The question here is which biaxial strain in the (100) plane gives BPO4 (I-4) a volume per atom of 10.949 Å³, within 0.030 Å³. We calculate the volume per atom with r2SCAN, using VASP 6.6.1. The calculations are possible at 0, +1, +2 and +3 % and at no other setting.

We start at 0 % and obtain 10.527 Å³. So far the result is too low. We know that stretching a crystal usually gives it more volume. This points to +1 %, which yields 10.732 Å³.

A straight line through the last two runs reaches the target at about +2.1 %. The nearest available setting is +2 %, which gives 10.944 Å³. This meets the target of 10.949 Å³ within the tolerance, and the search finishes after three runs.